# Search over biaxial strain in the (001) plane for a chosen density of SiC (zinc blende)

Goal: a density of 3.221 g/cm³ for SiC (zinc blende), within 0.010 g/cm³, by adjusting the biaxial strain in the (001) plane. All runs use PBE in VASP. Calculations can be run at -2.4, -1.2, 0, +1.2 and +2.4 %, but not at values in between or beyond these.

My first run is at 0 % and gives 3.171 g/cm³. The value so far is too low. Since stretching a crystal usually lowers its density, I moved to -1.2 %, which gave 3.223 g/cm³. The value is within the tolerance, which completes the search in two runs.